### Adjustment of the volume per atom of NaCrP2S7 (C2) by biaxial strain in the (001) plane

The question addressed here is what biaxial strain in the (001) plane gives NaCrP2S7 (C2) a volume per atom of 25.80 Å³, within 0.05 Å³. It is answered by a sequence of PET-OMat-S calculations in UPET 0.3.1. Calculations are available only at the following settings: -1.2, 0, +1.2 and +2.4 %.

The first run, at 0 %, gives 25.52 Å³. So far the result is too low. It is known that stretching a crystal usually gives it more volume. The search therefore moves to +1.2 %, which yields 25.78 Å³. With this result inside the tolerance, the search is complete after two runs.